A crystal with a set shear modulus among crystals of three elements

10 crystals of three elements are candidates. Target shear modulus: 236.5 GPa, within 8.0 GPa. Each is calculated in turn with GFN1-xTB in tblite 0.8.0. Earlier calculations give the volume per atom of each candidate:

| candidate | structure | volume per atom (Å³) |
|---|---|---|
| In4AsP3 | Amm2 | 26.915 |
| GaAlP2 | Pmn2_1 | 21.922 |
| Al3As2P | Cc | 21.492 |
| B4PN3 | P-43m | 7.383 |
| Co3PtSi4 | Pm | 13.343 |
| Si3PbC4 | Cm | 12.543 |
| B6PN5 | R3 | 6.879 |
| B3AsN2 | C2/m | 9.546 |
| Si4Ge7Sn3 | R3m | 25.113 |
| MgGa2O4 | R3m | 10.820 |

In earlier results for crystals of three elements, the shear modulus is mostly lower when the volume per atom is larger. This is used to pick candidates.

Run 1 is Si4Ge7Sn3, with shear modulus at 28.4 GPa. The value lies below the target, and a candidate with a smaller volume per atom is taken: B4PN3 (7.383 Å³), which gives 240.7 GPa. That meets the target. The search ends with this crystal after two runs.